Target: a maximum zone-centre phonon frequency without LO shift of 768.8 cm⁻¹ within 20.0 cm⁻¹, among 17 crystals that contain lead. Each candidate is calculated in turn with rev-vdW-DF2 in VASP. The table lists the mean nearest-neighbour distance of each candidate, as obtained in earlier calculations.

| candidate | mean nearest-neighbour distance (Å) |
|---|---|
| PbZrO3 (P4mm) | 2.150 |
| MgPbI4 (R-3m) | 2.978 |
| GePbO2 (P4/nmm) | 2.178 |
| SiPbAs2 (R3m) | 2.475 |
| GePbO2 (P4mm) | 2.150 |
| GePbC2 (P-6m2) | 2.039 |
| Pb2SO (P-4m2) | 2.651 |
| SiPbSbP (R3m) | 2.451 |
| PbBr2 (P6_3mc) | 3.058 |
| SiPbSe3 (R3m) | 2.634 |
| PbCl2 (P6_3mc) | 2.922 |
| SnPb3O6 (R3) | 2.162 |
| PbI2 (P6_3mc) | 3.250 |
| PbSe (rock salt) | 3.085 |
| CdPbBr4 (P2/m) | 2.863 |
| SnPbCl4 (R-3m) | 2.900 |
| PbS (rock salt) | 2.982 |

Earlier results for crystals that contain lead show that a larger mean nearest-neighbour distance mostly goes with a lower maximum zone-centre phonon frequency without LO shift. This guides the choice among the candidates.

For SiPbSe3, the first candidate, the maximum zone-centre phonon frequency without LO shift is 411.6 cm⁻¹.

To bring the value up, GePbC2 with a smaller mean nearest-neighbour distance (2.039 Å) is calculated next: 760.7 cm⁻¹.

This crystal meets the target 768.8 cm⁻¹ within the tolerance and ends the search after two runs.